For Ga3Sb2As (P3m1), the volume per atom should reach 26.672 Å³, within 0.060 Å³. The biaxial strain in the (0001) plane needed is found with PBEsol in GPAW. Calculations are available only at -1.5, -0.75, 0, +0.75 and +1.5 %.

The first run, at +0.75 %, gives 27.009 Å³. The value so far is too high. Since stretching a crystal usually gives it more volume, the next setting is 0 %, which gives 26.712 Å³. This is within the tolerance, so the search ends after two runs.